### What volume per atom gives HgS (zinc blende) the pressure we want?

The question here is which volume per atom brings the pressure of HgS (zinc blende) to 0.8 GPa, within 0.2 GPa. We answer it with PBEsol calculations in VASP 6.6.1. Only 19.949, 24.347, 25.128, 25.361, 25.869 and 26.376 Å³ are available as settings for the runs.

The search opens at 24.347 Å³, with a result of 3.2 GPa. With the current value too high, we can use a simple physical fact. A smaller volume means a higher pressure. Following this, the search moves to 25.869 Å³ and obtains -0.8 GPa.

The linear estimate from the last two runs is about 25.26 Å³. The nearest setting to that is 25.361 Å³, and the run there gives 0.4 GPa. Drawing a straight line through the last two results puts the target near 25.19 Å³. We take 25.128 Å³, the closest setting on offer, and get 0.9 GPa. That is close enough, and the search ends.

All of the runs mentioned so far are collected below, in the order they were done.

```
volume per atom (Å³)  pressure (GPa)
24.347                           3.2
25.869                          -0.8
25.361                           0.4
25.128                           0.9
```